Mean nearest-neighbour distance of GaInTe2 (I4/mcm) as a function of strain along [001] under uniaxial stress

This run series determines the strain along [001] under uniaxial stress at which the mean nearest-neighbour distance of GaInTe2 (I4/mcm) reaches 2.8297 Å, within 0.0020 Å. Each run is a PET-OMAD-S calculation in UPET. Runs are possible only at the following settings: 0, +0.8, +1.6 and +2.4 %.

At +2.4 %, the first run gives 2.8606 Å. The value so far is too high. Since stretching a crystal usually moves its atoms apart, the next setting is taken from the side this points to. That setting is +1.6 %. It gives 2.8498 Å. A linear estimate from the last two runs puts the target near +0.11 %. The closest setting that can be used is 0 %. It gives 2.8298 Å. The result is close enough to the target. The search finishes after three runs.

The following table summarizes every run. Rows follow the order in which the runs were made.

```
strain (%)  mean nearest-neighbour distance (Å)
2.4                                      2.8606
1.6                                      2.8498
0                                        2.8298
```